**Target density for InCu2Ag3 (P-6m2) and the biaxial strain in the (0001) plane that gets there**

We want the biaxial strain in the (0001) plane that brings the density of InCu2Ag3 (P-6m2) to 9.096 g/cm³, give or take 0.020 g/cm³. Calculations with PET-OMat-S, run in UPET, are used to find it. We can run at -1.5, 0, +1.5 and +3 % and at no other settings.

Starting at 0 %, the result is 9.228 g/cm³. Current result too high. Physically, stretching a crystal usually lowers its density. That points towards +1.5 %, which returns 9.096 g/cm³. Inside the tolerance, so no further runs are needed. Two runs in all.